Target: a lattice parameter a of 4.493 Å for NbC (rock salt), within 0.002 Å. The share of C replaced by N is varied, and each run is calculated with PET-OMat-S in UPET. Only the settings 0, 25, 50, 75 and 100 % are accessible to the calculations.

Starting at 50 %, the result is 4.481 Å. This is too low, and one run does not show which way to go. A second run at 100 % gives 4.455 Å. A straight line through the last two runs reaches the target at about 27 %. The nearest available setting, 25 %, gives 4.493 Å. This lies within the tolerance, and the search is complete.